Finding a target formation energy among crystals of space group Cm

Among 11 crystals of space group Cm, we look for one whose formation energy equals -2.4795 eV/atom within 0.0900 eV/atom. The unnamed code calculates the formation energy at the PBEsol level for one candidate at a time.

We have the mean atomic mass for all candidates in advance, as listed here.

```
candidate   mean atomic mass (u)
Ga3Sn                      81.97
Nb4As3P                    78.42
TiV2MoO8                   31.14
Sc2AlBP4                   31.45
TiTa5Si3C3                 89.41
Cs4V2S5                    72.17
Hf3Ta5C5                  115.41
TiNb2VO8                   34.38
Mg4BeCdTe6                 82.02
AlGa4InAs6                 72.52
LuY2ScO6                   49.37
```

The choice draws on earlier results for crystals of space group Cm: where the mean atomic mass is higher, the formation energy is mostly higher as well.

Starting with AlGa4InAs6, we obtain -0.3075 eV/atom.

To bring the value down, we pick a crystal with a lower mean atomic mass, TiV2MoO8 at 31.14 u. It gives -2.4415 eV/atom.

This crystal meets the target of -2.4795 eV/atom, so the search ends after two runs.